Matching a desired mean nearest-neighbour distance within crystals that contain tin

This study searches 11 crystals that contain tin for a mean nearest-neighbour distance of 2.756 Å within 0.020 Å. Each candidate is evaluated in turn with PBEsol as implemented in VASP.

The candidates and their known values of the mean atomic mass are given in the following table.

| candidate | mean atomic mass (u) |
|---|---|
| Sn7C (P-43m) | 105.37 |
| NiAuSn (I4/mmm) | 124.79 |
| La5Sn3Cl (P6_3/mcm) | 120.68 |
| GeSnPb2 (P3m1) | 151.44 |
| Ni3Au3Sn2 (R-3m) | 125.55 |
| Ge3Sn2Pb2C (R3m) | 110.22 |
| Ni6PtSn (P4/mmm) | 83.24 |
| AlCoRuSn (P4mm) | 76.42 |
| Ta2Sn2O7 (Fd-3m) | 64.66 |
| WSnS4 (Cmmm) | 71.80 |
| SiSnPbC (Pm) | 91.50 |

Among crystals that contain tin, previous calculations show that a higher mean atomic mass generally accompanies a larger mean nearest-neighbour distance. The selection is informed by this correlation. We begin with WSnS4, for which the mean nearest-neighbour distance is 2.404 Å. With the value too low, a higher mean atomic mass is sought, and Sn7C (105.37 u) is selected. It returns 2.488 Å. Since the result lies below the target, the next candidate should have a higher mean atomic mass. The choice is Ni3Au3Sn2 (125.55 u), giving 2.582 Å. As this falls short of the target, a crystal with a higher mean atomic mass is chosen next: GeSnPb2, with 151.44 u, which gives 2.760 Å. This crystal therefore meets the criterion of 2.756 Å, and the search concludes after four runs.